Tuning the minimum direct gap of SnC (zinc blende) by adjusting the biaxial strain in the (001) plane

At what biaxial strain in the (001) plane does the minimum direct gap of SnC (zinc blende) reach 1.481 eV, to within 0.020 eV? Calculations with HSE06 in VASP 6.6.1 answer the question. Before any of these values were calculated, the structures were relaxed using PBEsol. Any answer has to come from a short list, since runs are available at -1.5, 0, +1.5 and +3 % and nowhere in between.

A first calculation at 0 % comes out at 1.698 eV. Too high, then. Since one result says nothing about the direction of change, a further run follows at -1.5 %, producing 1.745 eV.

The last step went the wrong way, so the next run is at +1.5 %, on the other side. It gives 1.483 eV. That is within the tolerance, so the search stops here.